Among 16 crystals of space group P-6m2, which one has a volume per atom of 18.5 Å³, within 0.6 Å³? Calculations with PBE in VASP check one candidate at a time.

For every candidate, the mean atomic mass is already available:

| candidate | mean atomic mass (u) |
|---|---|
| LuHf4O | 151 |
| YTaP2 | 83 |
| C3N2 | 13 |
| ScAl3N3 | 24 |
| WTe3Cl2 | 106 |
| B3N2 | 12 |
| SiB | 19 |
| MgRuO | 47 |
| ZrMoGe4 | 80 |
| Li2W | 66 |
| NbCuP2 | 55 |
| Zr5Cl | 82 |
| MgZr2O3 | 42 |
| VSbS | 68 |
| Be2CdS | 41 |
| Mg2AuW | 107 |

The rule for crystals of space group P-6m2 is simple. A higher mean atomic mass mostly comes with a larger volume per atom. So mean atomic mass guides the search.

YTaP2 is calculated first. Its volume per atom is 22.7 Å³. Above the target. The next candidate, NbCuP2, has a lower mean atomic mass of 55 u. It gives 15.3 Å³. That is too low. So a crystal with a higher mean atomic mass is next: Zr5Cl, with 82 u. It gives 21.9 Å³. A linear estimate from the last two results gives a mean atomic mass of about 68 u. The closest remaining candidate is VSbS (68 u). Its result is 17.7 Å³. The value is too low. A higher mean atomic mass should help, so we try ZrMoGe4 (80 u). It gives 18.1 Å³. This crystal fits. The search stops here.